This search targets a longitudinal speed of sound of 4.0 km/s, within 0.1 km/s, among 13 crystals of space group P-3m1. Each candidate is calculated separately with PBE in CP2K 2026.2.

Earlier calculations give the volume per atom of each candidate:

```
candidate   volume per atom (Å³)
Pb3Se2S                   29.153
ScGa2InO6                 11.771
LiSbS2                    21.197
PdPtSe2                   19.165
Pb3SeS2                   28.023
Hf2PC                     15.048
CaCd2P2                   22.839
MnCdS2                    19.505
InAuSn2                   27.823
ScInCu2O4                 13.776
SiGe                      22.031
AgAuPd6Sn4                18.222
AlIn2N3                   11.611
```

Guided by earlier results for crystals of space group P-3m1, in which the longitudinal speed of sound is mostly lower where the volume per atom is larger, the search proceeds accordingly.

We start with AlIn2N3, which gives 6.7 km/s.

The value is too high. Next comes CaCd2P2, with a larger volume per atom of 22.839 Å³, giving 4.7 km/s.

Linear estimation gives a volume per atom of about 26.769 Å³ for the target. Among the candidates left, InAuSn2 lies nearest at 27.823 Å³, and its result is 2.6 km/s.

No remaining candidate has a volume per atom in the expected range of 22.839 Å³ to 27.823 Å³, a range that follows from the results and the search rule together. The search therefore stops after three runs. The closest result is 4.7 km/s, for CaCd2P2.